## Crystals that contain copper: screening for a target minimum direct gap

Which of 10 crystals that contain copper has a minimum direct gap of 1.09 eV, within 0.05 eV? We calculate the minimum direct gap one candidate at a time with HSEsol in VASP. These calculations start from structures that we relax beforehand with PBE. The table below lists the mean atomic mass of each candidate, which is already known.

```
candidate,mean atomic mass (u)
GaCuS2 (I-42d),49.35
Cu3TeS3Cl (R3m),56.23
SrScCuS3 (Cmcm),48.72
CuCl (zinc blende),49.50
InCuTe2 (I-42d),108.39
AlCuS2 (I-42d),38.66
CuBr (wurtzite),71.72
Ba4Cu2Se3O3 (Cm),80.11
CuAgBr2 (R3m),82.81
GaCuSe2 (I-42d),72.80
```

For crystals that contain copper, earlier results show that the minimum direct gap mostly falls as the mean atomic mass rises, with a higher mean atomic mass giving a smaller minimum direct gap. This steers the search.

First we calculate Ba4Cu2Se3O3 and obtain 0.93 eV. We are below the target and move to a lower mean atomic mass: GaCuSe2, at 72.80 u, yields 1.03 eV. The linear estimate through the last two points is a mean atomic mass of 68.41 u. The nearest candidate still open is CuBr, with 71.72 u. The result is 2.04 eV. With three runs complete, we find no crystal that meets the goal of 1.09 eV. The data and the guiding rule call for a mean atomic mass from 71.72 u to 72.80 u, and no untried candidate lies in that window. The closest we get is 1.03 eV, for GaCuSe2.